**Finding the pressure that gives Na2HgO2 (I4/mmm) a target volume per atom**

Which pressure brings the volume per atom of Na2HgO2 (I4/mmm) to 13.8 Å³, within 0.1 Å³? Calculations with rev-vdW-DF2 in CP2K can answer this. The available settings are limited to 0, 2.5, 5 and 7.5 GPa, so the answer has to be taken from among these.

At 5 GPa, the calculation gives 14.2 Å³. At this point the result is too high. It is known that pressure lowers the volume per atom, so the search moves to 7.5 GPa. This gives 13.7 Å³.

With the result inside the tolerance, the search stops at this point. For reference, interpolation between the calculated points puts the exact value of 13.8 Å³ at roughly 7.00 GPa.